The question for MgCdO2 (P4/mmm) is at which thickness of a film with (110) faces its mean nearest-neighbour distance reaches 2.1784 Å, within 0.0020 Å. I am answering it with PET-OMAD-S calculations in UPET 0.3.1. My runs are restricted to 4.6, 6.9, 9.2 and 11.5 Å.

At 6.9 Å I get 2.1693 Å. This is too low. One run does not tell me which direction to go, so I made a second run at 11.5 Å, which gives 2.1891 Å. With the target bracketed by 6.9 Å and 11.5 Å, I chose 9.2 Å between them. The result is 2.1774 Å. That is close enough to the target of 2.1784 Å, and the search ends here.